Finding the biaxial strain in the (001) plane that gives Cs2NaYBr6 (Fm-3m) a set volume per atom

We sought the biaxial strain in the (001) plane at which the volume per atom of Cs2NaYBr6 (Fm-3m) reached 37.143 Å³ to within 0.070 Å³, using rSCAN calculations in VASP. The search was limited to the settings for which runs were possible, namely -0.8, 0, +0.8 and +1.6 %.

We started at 0 %, which gave 36.202 Å³. Because stretching a crystal usually gives it more volume, and the value so far was too low, we moved to +0.8 %. It gave 36.658 Å³.

From a straight line through the last two points, the target lay at about +1.65 %. The run at +1.6 %, the nearest setting, gave 37.114 Å³. This met the target of 37.143 Å³ within the tolerance after three runs in total.